At which share of O replaced by S would the bulk modulus of RbHf2AlO6 (P4/mmm) come to 149 GPa, within 4 GPa? We answered this with SevenNet-l3i5+D3(BJ) runs in SevenNet. The available runs covered 0, 16.7, 66.7, 83.3 and 100 % and no other settings.

The search began at 66.7 %, with a result of 92 GPa. The result fell short of the target. To find the direction, a second run followed at 0 %, which gave 152 GPa. This met the target: at 0 %, the result was 152 GPa, reached in two runs.